We sought the biaxial strain in the (0001) plane at which the strain normal to the plane of Hf3Se5S (R3) reaches -0.239 % to within 0.050 %, using optB88-vdW calculations in CP2K 2026.2. Runs are available at -1, -0.5, +0.5 and +1 % and at no other settings.

At +1 %, the initial run gave a value of -0.523 %. It is known that a crystal that is stretched in a plane usually gets thinner across it. With the current value too low, the search moved to -0.5 %, where the result was 0.260 %. A straight line through the last two points reaches the target at about +0.46 %. The nearest available setting is +0.5 %, which gave -0.256 %. With this value inside the tolerance, the search was concluded.